The question is at which biaxial strain in the plane normal to [111] the pressure of BeSe (zinc blende) reaches 1.1 GPa, to within 0.2 GPa. We answer it by calculation with LDA in the unnamed plane-wave code. It is worth stating the constraint explicitly: the only settings available for runs are -2.5, -2.08, -1.67, -0.83, -0.42, +0.42, +0.83, +1.25, +2.08 and +2.5 %.

At +1.25 %, the starting point, the result is -1.6 GPa. The value so far is too low. Since stretching a crystal lowers the pressure in it, the next setting should lie on the side this indicates, and so we take -0.83 %, which gives 1.1 GPa. With this the target of 1.1 GPa is reached within the tolerance, and the search ends after two runs.